For TiTe (WC type), the question is which share of Ti replaced by Hf brings the lattice parameter c to 3.63 Å within 0.01 Å. Calculations with r2SCAN in the unnamed plane-wave code were used to find out. For this part of the report, the only settings that could be modelled were 0, 33.3, 50, 83.3 and 100 %.

I started at 83.3 %, which gives 3.81 Å. The value is above the target, but with only one result the direction is unclear, so I tried 100 % next, which gives 3.85 Å.

A linear estimate from the last two runs puts the target at roughly 8 %, so the next run was at 0 %, the closest setting available. It gives 3.63 Å. Since this is within the tolerance, the search stopped at this point, having taken three runs.

A summary of each run, in the sequence in which they were made, is given in the table below.

```
share replaced (%)  c (Å)
83.3                 3.81
100                  3.85
0                    3.63
```